At which biaxial strain in the (001) plane does the volume per atom of Sr2Cu2SiGe (Pmm2) reach 22.25 Å³, within 0.05 Å³? Calculations with PBEsol in VASP 6.6.1 answer this. Runs can only be done at -2, -1, 0, +1 and +2 %. Nothing in between is available.

The first run, at 0 %, gives 22.37 Å³.

The value so far is too high. Since stretching a crystal usually gives it more volume, the next run moves to -1 %, which gives 22.14 Å³. No available setting meets the tolerance. The neighbours -1 % and 0 % bracket 22.25 Å³, and of these -1 % comes closest at 22.14 Å³. Linear interpolation puts the target near -0.5 %.